## Selecting the strain along [001] under uniaxial stress for a given minimum optical phonon frequency in LiGaO2 (P4/mmm)

This section seeks the strain along [001] under uniaxial stress for which LiGaO2 (P4/mmm) attains a minimum optical phonon frequency of 139.04 cm⁻¹, allowing a deviation of 3.00 cm⁻¹. The minimum optical phonon frequency is calculated with LDA using VASP. Runs were possible at -1.6, -0.8, 0, +0.8 and +1.6 % only, and the discussion below is confined to these settings.

The search begins at +1.6 %, where the result is 179.29 cm⁻¹. With the initial run placed at the end of the range and its result lying above the target, every remaining candidate setting lies on a single side. Of these, +0.8 % is taken next, and it gives 168.17 cm⁻¹. Drawing a straight line through the two most recent results, the target would be met at approximately -1.30 %. The calculation is therefore made at -1.6 %, the nearest available setting, and gives 116.48 cm⁻¹. From the last two runs, a linear estimate gives about -0.55 %. Of the available settings, -0.8 % lies closest, and it yields 138.24 cm⁻¹. This is sufficiently close to the target value of 139.04 cm⁻¹, and the search ends here.